Calculations with PBE in VASP 6.6.1 were used to find the strain along [001] under uniaxial stress at which TiCrN2 (P4/mmm) attains a mean nearest-neighbour distance of 2.072 Å, within 0.003 Å. The settings available for the runs are limited to -3, -2, -1 and 0 %.

The calculation at −3 %, the first of the series, gave 2.028 Å. The result up to this point was too low. This, together with the fact that stretching a crystal usually moves its atoms apart, led to −1 % being calculated next, and 2.070 Å was obtained. As this falls within the tolerance, no further settings were examined.